# Which of the crystals of space group P6_3/mmc reaches the wanted density

Calculations with SevenNet-0 in SevenNet are used to find which of 10 crystals of space group P6_3/mmc has a density of 7.0 g/cm³. Candidates are taken one by one, and a deviation of up to 0.1 g/cm³ is accepted.

The mean atomic mass of every candidate is known beforehand:

```
candidate  mean atomic mass (u)
Zn3Al                      55.8
Zn3Pt2                    117.3
VMo2N                      64.2
AlAuS2                     72.0
YVO3                       37.6
Zr2TiC                     60.6
TiZn2                      59.5
MoSiN2                     38.0
YMnO3                      38.4
CsTaTe3                   139.3
```

For crystals of space group P6_3/mmc, earlier results show that the density is mostly higher where the mean atomic mass is higher. This helps in choosing which candidate to try. The first calculation, for Zr2TiC, gives 5.8 g/cm³. Too low. The search moves to a higher mean atomic mass and takes AlAuS2 (72.0 u). Its result is 5.9 g/cm³. Since the value is too low, Zn3Pt2 is chosen next for its higher mean atomic mass, 117.3 u. It gives 11.1 g/cm³. Given the rule of the search and the results of three runs, the wanted mean atomic mass should be between 72.0 u and 117.3 u. No candidate that has not yet been tried has a value in that span, so the search ends without a match. The best result was 5.9 g/cm³, for AlAuS2.